# Finding the biaxial strain in the (100) plane that gives Al2GaInN4 (P-42m) the density we want

We want the biaxial strain in the (100) plane at which the density of Al2GaInN4 (P-42m) reaches 5.16 g/cm³, within 0.01 g/cm³, and we find it with LDA calculations in VASP. We can only run calculations at 0, +1.5, +3 and +4.5 %, so those are the settings we have to work with.

The first run, at +1.5 %, gives 5.22 g/cm³. Right now we are too high. Here the physics helps: stretching a crystal usually lowers its density. That points us to +4.5 %, which gives 5.12 g/cm³.

A straight line through our last two results says about +3.3 %. We pick +3 %, the setting nearest to it, and get 5.17 g/cm³. That is within the tolerance, so we stop here after three runs.